# Finding the right minimum direct gap among crystals that contain bismuth

Here we search 11 crystals that contain bismuth for a minimum direct gap of 2.453 eV. The tolerance is 0.100 eV. We calculate one candidate after the other with GLLB-SC in GPAW 26.7.0. The structures used here come from an earlier relaxation with PBE.

Here is the mean atomic mass of each candidate. These values are already known.

| candidate | mean atomic mass (u) |
|---|---|
| AlBiO3 (R3m) | 57 |
| KZr2BiO6 (Pmm2) | 53 |
| NaBiS2 (R-3m) | 74 |
| Bi4PClO4 (C2/m) | 97 |
| BiSbO4 (Cmmm) | 66 |
| KBiO2 (R-3m) | 70 |
| Ba3BiN (P6_3/mmc) | 127 |
| GaIn2BiSe6 (R3) | 98 |
| Na2Bi2TeS3 (Cm) | 86 |
| Bi2SeO2 (I4/mmm) | 106 |
| CaBi2O4 (Cmcm) | 75 |

Earlier results for crystals that contain bismuth link the two properties the opposite way: a higher mean atomic mass mostly comes with a smaller minimum direct gap. This holds for crystals that contain bismuth, and we use it to guide the choice. We begin with NaBiS2 and get 2.968 eV. We are above the target. So we look for a higher mean atomic mass. Na2Bi2TeS3, at 86 u, gives 2.415 eV. The search is over after two runs: this crystal is the one we were looking for.